Among 11 crystals of space group C2/m that contain sulfur, we looked for a density of 5.426 g/cm³, within 0.100 g/cm³. The density was computed with PET-OMat-S+D3(BJ) in UPET 0.3.1 for one candidate at a time. The mean atomic mass of each candidate is known and given in the table.

```
candidate    mean atomic mass (u)
HfSeS                        96.5
ZrHf2S6                      71.2
HfSn2S6                      67.6
W2Se3S                      106.1
HfSnSeS3                     78.7
TiSn2S6                      53.1
AlGaS3                       38.6
ZrSn2S6                      57.9
Sb2As2Te3S3                  87.2
Ag2BiSbS4                    84.3
InSbS                        89.5
```

We guided the choice by a trend seen in earlier results for crystals of space group C2/m that contain sulfur. Those with a higher mean atomic mass mostly show a higher density.

1. We began with Sb2As2Te3S3, which gives 5.616 g/cm³.
2. To lower the result, we chose Ag2BiSbS4, whose mean atomic mass is lower (84.3 u). This gives 6.666 g/cm³.
3. Ag2BiSbS4 does not follow the rule of thumb, since its result lies further from the target. The mean atomic mass is not the only factor. To lower the result, we chose HfSn2S6, whose mean atomic mass is lower (67.6 u). This gives 5.017 g/cm³.
4. The linear estimate for the mean atomic mass is 71.7 u. Among those left, ZrHf2S6 is closest, at 71.2 u. Its value is 5.471 g/cm³.

ZrHf2S6 gives 5.471 g/cm³, which meets the target of 5.426 g/cm³. In total we made four runs.